Calculations with PBEsol in SIESTA 5.4.2 are used, one candidate at a time, to find which of 14 films that contain manganese has a maximum atomic spin moment of 3.66 μB to within 0.05 μB. Relaxed structures were taken from a prior step with PBE. The table below lists the density of states near the Fermi level of each candidate, taken from earlier calculations.

| candidate | crystal structure | film | DOS within 0.2 eV of the Fermi level (states/eV per atom) |
|---|---|---|---|
| Mn3Fe3Pt2(111) | – | 9 Å, Mn at the surface | 1.08 |
| MnCoGe(11-20) | P6_3/mmc | 8.2 Å | 0.87 |
| Mn2ZnAl(110) | P4/mmm | 7.7 Å | 0.88 |
| MnNi3(111) | Cu3Au type | 8.2 Å | 1.13 |
| NbMnAs2(10-10) | P-3m1 | 6.2 Å | 0.56 |
| MnCoS2(11-20) | R-3m | 5.3 Å | 0.72 |
| MnGaGe(100) | P4/nmm | 5.9 Å | 0.73 |
| MnMo(100) | Cmmm | 10.9 Å | 0.93 |
| Mn3Co2O5(001) | – | 11 Å, Co at the surface | 0.72 |
| MnCdTe2(10-10) | P-3m1 | 11.0 Å | 0.30 |
| Mn2TeS(11-20) | R3m | 6.3 Å | 0.48 |
| Mn3Cu2O5(001) | – | 11 Å, Cu at the surface | 0.40 |
| MnCu5(001) | P2/m | 19.0 Å | 0.44 |
| MnFeCoNi(110) | P4mm | 8.2 Å | 0.70 |

As earlier results for films that contain manganese show, those with a higher density of states near the Fermi level tend to have a smaller maximum atomic spin moment, which serves as a guide in choosing candidates. With Mn3Cu2O5(001) as the first candidate, the result is 4.25 μB. Next comes MnCoS2(11-20), chosen for its higher density of states near the Fermi level of 0.72 states/eV per atom because the last result was too high, and it yields 3.94 μB. Drawing a straight line through the last two results places the target near a density of states near the Fermi level of 1.01 states/eV per atom. The closest remaining candidate is Mn3Fe3Pt2(111), with 1.08 states/eV per atom, which yields 3.74 μB. Too high a result points to a higher density of states near the Fermi level, and MnNi3(111), at 1.13 states/eV per atom, is calculated next, yielding 3.63 μB. The tolerance is satisfied, which identifies this crystal as the one the search was looking for.